# Search over biaxial strain in the (001) plane for the density of LaAlO3 (Imma)

Calculations with PBEsol in Quantum ESPRESSO 7.5 determine the biaxial strain in the (001) plane at which the density of LaAlO3 (Imma) comes to 6.65 g/cm³, within 0.01 g/cm³. Runs are available only at -3, -2, -1 and 0 %.

A first calculation at 0 % yields 6.56 g/cm³. So far the value was too low. The next setting, -2 %, lies on the side indicated by the fact that stretching a crystal usually lowers its density. Its result was 6.75 g/cm³. By a straight line through the two latest values, the target lies at about -0.9 %. At -1 %, the nearest setting, the result is 6.65 g/cm³. This is within the tolerance. The search ends after three runs.